## The biaxial strain in the (0001) plane that gives AlF3 (R-3c) a chosen density

This entry finds the biaxial strain in the (0001) plane at which the density of AlF3 (R-3c) reaches 3.092 g/cm³, within 0.010 g/cm³. Calculations with PET-OMat-S in UPET 0.3.1 supply each value. Runs are possible at -3, -1.5, 0 and +1.5 % only.

The first run, at +1.5 %, gives 2.931 g/cm³. The value so far is too low. Since stretching a crystal usually lowers its density, the search moves to -1.5 %, which gives 3.087 g/cm³. The value falls within the tolerance of the target, which ends the search.